Setting the transverse speed of sound of GaAs (zinc blende) by adjusting the share of Ga replaced by Al

Here the goal is a transverse speed of sound of 3.01 km/s for GaAs (zinc blende), within 0.02 km/s, and the setting to vary is share of Ga replaced by Al. All runs use PW91 in GPAW. Settings other than 25, 50, 75 and 100 % could not be run, so only those values are covered.

At 50 %, the first calculation comes out at 3.05 km/s. That is too high, and one run doesn't show which way to go, so the second run is at 75 %. It gives 3.18 km/s. Since the result got worse, the next try is on the opposite side, at 25 %, with 2.93 km/s. Neither 25 % nor 50 % gets within tolerance, although 3.01 km/s lies between their results and no setting sits between them. Best of the two is 50 % with 3.05 km/s. Linear interpolation suggests the target corresponds to about 42 %.

Here are all the runs described above, in the order I made them:

```
share replaced (%)  transverse speed of sound (km/s)
50                                              3.05
75                                              3.18
25                                              2.93
```